**Matching a target Young's modulus within crystals of space group P-3m1**

I looked for a crystal among 15 crystals of space group P-3m1 whose Young's modulus is 259.30 GPa, allowing 10.00 GPa either way, using PET-MAD-S 1.6 in UPET on one candidate at a time. The volume per atom of each candidate is known from earlier calculations:

| candidate | volume per atom (Å³) |
|---|---|
| YCd2Ge2 | 23.2 |
| Ba3TiSn2O9 | 13.7 |
| V2In4O7 | 17.6 |
| CaLa3Sn2 | 31.5 |
| TiAlWC | 13.6 |
| Ta3WC2 | 13.4 |
| Cs4PdPtC4 | 29.1 |
| Cs2NaI3 | 48.3 |
| KInBr2 | 36.3 |
| Ge2PbTe3 | 29.4 |
| Sc2AlN3 | 10.3 |
| HfTiVN3 | 10.0 |
| In2AuSb3 | 26.7 |
| V3WC4 | 9.5 |
| Mg2PbSe3 | 23.4 |

In earlier results for crystals of space group P-3m1, the volume per atom and the Young's modulus mostly move in opposite directions, with a larger volume per atom usually meaning a lower Young's modulus. This guides my choice.

The first candidate is Mg2PbSe3, and its Young's modulus comes out as 87.65 GPa.

The result is too low. Next is Ta3WC2, whose volume per atom is smaller at 13.4 Å³, and it gives 330.85 GPa.

Drawing a straight line through the two most recent results, the target corresponds to a volume per atom of roughly 16.3 Å³. Of the candidates left, V2In4O7 (17.6 Å³) is nearest, and its result is 33.17 GPa.

The last two results define a straight line that reaches the target at a volume per atom of about 14.4 Å³. Of the candidates not yet calculated, Ba3TiSn2O9 (13.7 Å³) is closest, and its result is 263.02 GPa.

That matches the target of 259.30 GPa, so the search ends here after four runs.